Among 9 crystals that contain aluminium, the aim was to find one whose band gap is 1.961 eV, give or take 0.100 eV. Each candidate was calculated in turn with MS2, using GPAW. I should mention that the crystal structures were relaxed beforehand with PBE, not with the method used here. For guidance, the table below gives the known mean atomic mass of each candidate.

```
candidate	structure	mean atomic mass (u)
GaAlN2	Pmn2_1	31.2
YAlO3	cubic perovskite	32.8
GaAlSb2	R3m	85.1
Zn2Al3GaO8	R-3m	29.2
Al3RhRu2	P-3m1	64.3
AlGa2SbN2	P3m1	52.7
AlAg	P4/mmm	67.4
LiAlTe2	I-42d	72.3
AlGa2P3	Imm2	43.2
```

Among crystals that contain aluminium, a higher mean atomic mass usually goes with a smaller band gap, at least in earlier results. That steered which candidates I picked. First up was AlAg, at 0.000 eV. With the result too low, I turned to YAlO3, which has a lower mean atomic mass (32.8 u), and obtained 3.165 eV. A linear estimate from the last two points suggests a mean atomic mass of roughly 46.0 u. The closest remaining candidate is AlGa2P3 at 43.2 u, which gave 1.992 eV. This crystal fits the target, so no further candidates needed checking.